Which of 11 crystals of four elements has an elastic constant C12 of 44 GPa, within 6 GPa? The elastic constant C12 is calculated with PET-OMAD-S in UPET, one candidate at a time.

The table lists the mean nearest-neighbour distance of each candidate, taken from earlier calculations.

```
candidate          mean nearest-neighbour distance (Å)
Y2ScAlN4 (R3m)                                  2.2664
HfNbAlC (P-3m1)                                 2.3720
Zr2Hf2TiN5 (I4mm)                               2.1843
Y6ScGaN8 (R-3m)                                 2.3524
Pb4TeSeS2 (R3m)                                 3.0174
Ca2Mg4Bi3P (P3m1)                               2.8564
TiVMoN3 (P3m1)                                  2.0686
TaNbV2O10 (P4)                                  1.7322
YSc2Ga2N5 (R3m)                                 2.2071
CdPbSbP (R3m)                                   2.6409
BaAgTeF (P4/nmm)                                2.7559
```

Earlier results for crystals of four elements show that those with a larger mean nearest-neighbour distance mostly have a lower elastic constant C12. This guides the choice of candidate. Ca2Mg4Bi3P comes first. Its elastic constant C12 is 28 GPa. The last result is too low. A smaller mean nearest-neighbour distance points to BaAgTeF (2.7559 Å), which gives 29 GPa. That is too low, so the next candidate has a smaller mean nearest-neighbour distance: CdPbSbP, at 2.6409 Å. It gives 48 GPa. The result lies within the tolerance, so this is the crystal being sought.